Worked example: choosing among films that contain tellurium by ionisation energy

Using r2SCAN calculations in the unnamed code, one crystal at a time, we look among 10 films that contain tellurium for an ionisation energy of 4.5 eV, within 0.1 eV. We start from structures that had already been relaxed with PBE.

For each candidate, the band gap has been calculated before, and we gather these values in the table below.

| candidate | crystal structure | film | band gap (eV) |
|---|---|---|---|
| Pb6Te2SeS3(100) | C2/m | 13.2 Å | 1.2 |
| CaTiTeO2(11-20) | P3m1 | 7.3 Å | 1.0 |
| Pb4TeSeS2(11-20) | R3m | 4.4 Å | 1.9 |
| HgTe(10-10) | P3_221 | 5.5 Å | 0.4 |
| LiGaTe2(11-20) | R3m | 11.0 Å | 1.0 |
| Cd2HgTe2Se(010) | Imm2 | 6.9 Å | 1.4 |
| AlAgTe2(11-20) | R-3m | 8.2 Å | 2.5 |
| AuGe2SbTe5(11-20) | P3m1 | 8.6 Å | 0.5 |
| Sc2GeTe3Se(100) | Imm2 | 14.5 Å | 0.7 |
| K6Au6Ge3Te4Se8(010) | – | 10 Å, Te at the surface | 1.6 |

Earlier results for films that contain tellurium show that those with a larger band gap mostly have a higher ionisation energy, and we use this to guide the choice among the candidates.

The first candidate is Pb6Te2SeS3(100), and its ionisation energy comes out as 4.9 eV.

This is too high, so we turn to a crystal with a smaller band gap: Sc2GeTe3Se(100), whose band gap is 0.7 eV. It gives 4.9 eV.

We are above the target and therefore move to a smaller band gap. For HgTe(10-10), at 0.4 eV, we find 4.5 eV.

We have therefore found the crystal we were looking for, after three runs in total.